# Locating the biaxial strain in the (0001) plane at which ZnHgSe2 (R3m) reaches a target volume per atom

Using PET-OMat-S in UPET, we look for the biaxial strain in the (0001) plane at which the volume per atom of ZnHgSe2 (R3m) equals 26.742 Å³ to within 0.050 Å³. The choice is limited to -2, -1, 0 and +1 %. Runs at other settings are not possible.

A first run at 0 % yields 27.086 Å³. The result so far is too high, and stretching a crystal usually gives it more volume. On that basis the search continues with -2 %, which returns 26.377 Å³. Following a straight line through the last two runs leads to roughly -1.0 %. The closest available setting, -1 %, yields 26.726 Å³. With this result inside the tolerance, the search is complete. It took three runs in total.

Below, the same runs are set out in a single table, in the order in which they were carried out.

```
strain (%),volume per atom (Å³)
0,27.086
-2,26.377
-1,26.726
```